## Exercise: screening crystals of space group I4mm for a chosen volume per atom

The task is to find, among 13 crystals of space group I4mm, a crystal whose volume per atom is 16.48 Å³ within 0.90 Å³. I run PBE in VASP for one candidate after another.

Below is the mean atomic mass of all candidates, known before the search.

```
candidate  mean atomic mass (u)
LiCl                       21.2
PbSe                      143.1
LiF                        13.0
RbBr                       82.7
LaAl3N2                    41.3
GdN                        85.6
SiN                        21.0
LaRhGe3                    91.9
HfH3F                      40.1
Bi2Se3                    131.0
Mg3ZnC                     30.1
NaF                        21.0
LiBr                       43.4
```

I choose the candidates using a trend from earlier results: among crystals of space group I4mm, the volume per atom is mostly larger where the mean atomic mass is higher.

My first calculation is for Bi2Se3, which gives 32.37 Å³. Since the value is too high, I move to LiBr, whose mean atomic mass is lower at 43.4 u. The result is 20.91 Å³. This is too high, so I take a crystal with a lower mean atomic mass next: LiCl, whose mean atomic mass is 21.2 u. It gives 17.09 Å³. So this crystal is the one I wanted, and I stop here.